## Biaxial strain in the (0001) plane as a route to a target mean nearest-neighbour distance in Ga5As4P (R3m)

This search looks for the biaxial strain in the (0001) plane at which the mean nearest-neighbour distance of Ga5As4P (R3m) equals 2.4672 Å, to within 0.0006 Å. All runs are done with PET-OMat-S in UPET 0.3.1. The search is limited to the settings 0, +0.5, +1 and +1.5 %, since runs are possible there and nowhere else.

A first run at +1.5 % gives 2.4686 Å.

So far the result is too high. It is known that stretching a crystal usually moves its atoms apart. This points to +1 % as the next setting, which gives 2.4672 Å. That meets the target within the tolerance, so the search finishes with two runs.